The question is which share of K replaced by Cs brings the density of KTlO (C2/m) to 6.2 g/cm³, within 0.1 g/cm³. Calculations with PBEsol in the unnamed plane-wave code answer it. Runs are possible only at 0, 25, 50, 75 and 100 %.

Run one is at 75 %. It gives 6.8 g/cm³.

That is too high. The direction is not yet clear, so a second run follows at 25 %. It gives 6.4 g/cm³.

The value improved but still misses the target. The search moves on to 0 % and gets 6.2 g/cm³.

This is close enough to 6.2 g/cm³. The search is complete.